Among 10 films with (100) faces, we seek one whose ionisation energy is 4.5 eV within 0.1 eV, calculating candidates one by one with PBEsol in VASP 6.6.1. The following table collects the band gap of each candidate from earlier calculations.

| candidate | crystal structure | film | band gap (eV) |
|---|---|---|---|
| SiGe4Sn(100) | Imm2 | 8.2 Å, H-capped | 0.70 |
| RbAsC2N2(100) | – | 9 Å, As at the surface | 2.30 |
| Cs3H3Br2F4(100) | – | 9 Å, Br at the surface | 4.03 |
| SnSiO4(100) | I-4 | 8.0 Å | 3.01 |
| CdPb3Te4(100) | C2/m | 21.9 Å | 0.60 |
| Pb2SeS(100) | Pmn2_1 | 6.4 Å | 0.53 |
| Al6SbAs2P3(100) | C2 | 18.0 Å | 0.70 |
| Zn3Hg2Te5(100) | I-4m2 | 4.4 Å | 1.48 |
| NaAgO2(100) | C2/m | 8.4 Å | 0.61 |
| HfO2(100) | I4_1/amd | 7.9 Å | 4.18 |

Earlier results for films with (100) faces show that those with a larger band gap mostly have a higher ionisation energy, and this guides the choice of candidates.

For SnSiO4(100), the first candidate, the result is 8.4 eV. Since the result exceeds the target, the next choice is CdPb3Te4(100), whose band gap of 0.60 eV is smaller. It yields 4.2 eV. This is too low, so a crystal with a larger band gap is next: SiGe4Sn(100), with 0.70 eV. It gives 4.4 eV. With this result the crystal sought is found, and no further candidates are examined.